MgZnSeS (R3m): setting the mean nearest-neighbour distance by changing the biaxial strain in the (10-10) plane

For MgZnSeS (R3m), the biaxial strain in the (10-10) plane is changed until the mean nearest-neighbour distance is 2.395 Å, within 0.001 Å. All runs are done with CHGNet 0.3.0+D3(BJ) in the chgnet package. Only the values -2, -1, 0, +1 and +2 % can be sampled in the calculations.

At 0 %, the first run gives 2.386 Å. The value so far is too low. We know that stretching a crystal usually moves its atoms apart. The next run therefore used +1 %. It gave 2.390 Å.

A straight line through the last two runs reaches the target at about +2.2 %. The nearest available setting is +2 %, which gives 2.395 Å. The value is within the tolerance. No further runs are needed. The search took three runs.